We search 12 crystals that contain tantalum for a density of states near the Fermi level of 0.322 states/eV per atom, allowing 0.020 states/eV per atom. The candidates are calculated one after another with r2SCAN, using VASP 6.6.1. The structures used here come from an earlier relaxation with r2SCAN+D3(BJ). The following table gives the known mean atomic mass for each candidate.

```
candidate  structure  mean atomic mass (u)
TaReTe2S2      P-6m2                 114.4
TaPtS4          P2/m                  84.0
TaWSe3S         P3m1                 105.6
TaPtTe4         P2/m                 147.7
TaSnS4          P3m1                  71.3
TaPtSe4         P2/m                 115.3
TaS2       CdI2 type                  81.7
TaSe2       P6_3/mmc                 113.0
HfTaSe4        P-3m1                 112.6
TiTaSnS6          R3                  60.0
TaSnSe4         P2/m                 102.6
TaMoTe2S2      P-6m2                  99.4
```

For crystals that contain tantalum, earlier results show that mean atomic mass and density of states near the Fermi level mostly rise together: a higher mean atomic mass usually means a higher density of states near the Fermi level. The choice follows from this.

The search starts with HfTaSe4, which gives 0.389 states/eV per atom.

Since the value is too high, we choose TaSnSe4, whose mean atomic mass is lower, at 102.6 u. Its result is 0.402 states/eV per atom.

The rule of thumb fails for TaSnSe4, whose result moved away from the target. So the mean atomic mass is not the whole story. We continue the search. To bring the value down, we pick a crystal whose mean atomic mass is lower: TaPtS4, at 84.0 u. The result is 0.530 states/eV per atom.

This runs against the rule of thumb: TaPtS4 takes us further from the target. Other factors besides the mean atomic mass play a part, so the search goes on. Since the value is too high, we choose TaSnS4, whose mean atomic mass is lower, at 71.3 u. Its result is 0.322 states/eV per atom.

Since this result lies within the tolerance, this crystal is the one sought.